Target: a lattice parameter a of 3.1559 Å for W (bcc), within 0.0010 Å. The setting varied is pressure, and each run uses r2SCAN in the unnamed code. Calculations are restricted to 0, 2, 4 and 6 GPa, with no values in between.

Starting at 6 GPa gives 3.1494 Å. With the result too low and given that pressure usually shortens the lattice parameters, the search moves to 2 GPa: 3.1619 Å. By a linear estimate the target lies at about 3.9 GPa. The nearest setting is 4 GPa, and it returns 3.1556 Å. That meets the target of 3.1559 Å within the tolerance, and the search stops after three runs.